Task: find the biaxial strain in the (0001) plane at which the density of Al2SbAs (P3m1) reached 4.074 g/cm³, within 0.009 g/cm³. Calculations were run with PBEsol in the unnamed plane-wave code. Runs were possible only at -3, -2, -1 and 0 %.

The first run, at 0 %, gave 4.016 g/cm³. Result too low. Because stretching a crystal usually lowers its density, the search moved to −1 %, which returned 4.078 g/cm³. This result was close enough to the target of 4.074 g/cm³, within the tolerance, and the search was finished.